Here 10 crystals of space group P4/nmm are screened for a minimum direct gap of 0.81 eV, with a tolerance of 0.20 eV, by calculating one candidate after the other with PBE in CP2K 2026.2. The crystal structures were relaxed beforehand with PBEsol.

Each candidate comes with a known mean atomic mass, listed here.

```
candidate   mean atomic mass (u)
BaClF                       63.9
SrClF                       47.4
LaAgSO                      73.7
CaClF                       31.5
BaHCl                       57.9
SrBrF                       62.2
RbTlO                      101.9
Bi2Se2O                    118.4
PbClF                       87.2
BaSrHfSnO6                  61.8
```

Since earlier results for crystals of space group P4/nmm show that a higher mean atomic mass mostly comes with a smaller minimum direct gap, that relation is used to decide which candidate to try. The search begins with BaHCl, for which the minimum direct gap is 3.22 eV. Being too high, this calls for a candidate with a mean atomic mass that is higher. RbTlO, at 101.9 u, gives 0.99 eV. This is the one we were after, which ends the search after two runs.